**Search for a target longitudinal speed of sound among crystals of three elements**

The question considered is which of 10 crystals of three elements reaches a longitudinal speed of sound of 3.953 km/s, with a tolerance of 0.200 km/s. The longitudinal speed of sound is computed candidate by candidate, with SevenNet-0 in SevenNet. For reference, the mean nearest-neighbour distances of the candidates, taken from earlier calculations, are as follows.

| candidate | mean nearest-neighbour distance (Å) |
|---|---|
| ThGeTe (I4/mmm) | 3.10 |
| NiRuGe2 (P2_1) | 2.41 |
| Ir3RuO8 (R-3) | 2.01 |
| Ti2NbN3 (P-3m1) | 2.15 |
| NbRe2Mo (C2/m) | 2.73 |
| Ta2CO (P-6m2) | 2.23 |
| ScInO3 (R32) | 2.12 |
| ZrVN2 (P-6m2) | 2.16 |
| CuAg2Sn (Pm) | 2.81 |
| AlIn2As3 (Cm) | 2.58 |

For crystals of three elements, earlier results indicate that mean nearest-neighbour distance and longitudinal speed of sound mostly move in opposite directions. Candidates with a larger mean nearest-neighbour distance are therefore expected to have a lower longitudinal speed of sound.

Ir3RuO8 is taken first. Its longitudinal speed of sound comes out as 5.945 km/s. The value is above the target. Next comes a crystal with a larger mean nearest-neighbour distance: AlIn2As3, at 2.58 Å. Its result is 3.996 km/s. The result is close enough to 3.953 km/s, so this is the crystal that was looked for. The search took two runs.